At which biaxial strain in the (100) plane does the band gap of SiO2 (I4_1/amd) reach 7.87 eV, within 0.05 eV? Calculations with HSE06@PBE in GPAW answer this. Before these calculations, the structures were relaxed with PBEsol. Calculations can be run only at the settings 0, +1.5, +3 and +4.5 %, so the answer has to be taken from among these values.

The first run, at 0 %, gives 8.17 eV. The search began at the edge of the available settings, where the result came out too high. This leaves one direction open, and the run with +1.5 % gives 7.85 eV. The result lies within the tolerance, and the search stops here.